Using VASP 6.6.1 at the PBE level, I search for the biaxial strain in the (0001) plane that brings the mean nearest-neighbour distance of Co5Ru (P-3m1) to 2.4795 Å, with a tolerance of 0.0007 Å. Calculations were feasible at -3.6, -2.4, -1.2 and 0 % and at no other setting.

My first run, at 0 %, gives 2.4841 Å. At this point my result was too high. It is known that stretching a crystal usually moves its atoms apart, so the next setting I chose was -2.4 %, and it yielded 2.4741 Å. The last two runs, joined by a straight line, put the target at roughly -1.1 %. At -1.2 %, the nearest available setting, I find 2.4792 Å. The result agrees with 2.4795 Å within the tolerance, which concluded the search. In total I made three runs.